The aim is to find the pressure at which the change in volume per atom of GaIn2Sb2As (P3m1) reaches -5.28 %, within 0.30 %. Calculations with PET-OMat-S+D3(BJ) in UPET answer this. The search is restricted to 1.5, 3, 4.5 and 6 GPa, since runs are possible at these settings alone.

The first run, at 1.5 GPa, gives -2.92 %. The first run was made at an extreme setting. Its result was too high. This left only the settings on one side as candidates. The next choice was 3 GPa, which gave -5.46 %.

With this result, the target of -5.28 % is met within the tolerance. The search is complete. An interpolation between the runs places the exact value of -5.28 % at about 2.89 GPa.